The question is: what biaxial strain in the (010) plane brings the volume per atom of FeNi6Pt (Cmcm) to 11.06 Å³, to within 0.02 Å³? The calculations use PBEsol in the unnamed code. The available settings are -0.75, 0, +0.75 and +1.5 %. Values between them cannot be run.

The first run, at 0 %, gives 11.17 Å³. The next run uses -0.75 % and gives 11.07 Å³. This choice follows from two facts: the value so far is too high, and stretching a crystal usually gives it more volume. The value is close enough to the target of 11.06 Å³, so no further run is needed.